Here we search for one setting. What strain along [1-100] under uniaxial stress brings the transverse strain of WMoO4 (P-6m2) to 0.169 %? We accept any result within 0.010 %. The runs use UPET with PET-MAD-S 1.6+D3(BJ). Our choice is limited to -1, -0.5, +0.5 and +1 %. Any other setting is outside what we can compute.

Our starting point is -0.5 %. There the value is 0.105 %. So far the value is too low. Since a crystal that is stretched in one direction usually shrinks across it, the search moves to -1 %. That run gives 0.170 %. That meets the tolerance. No further runs are needed.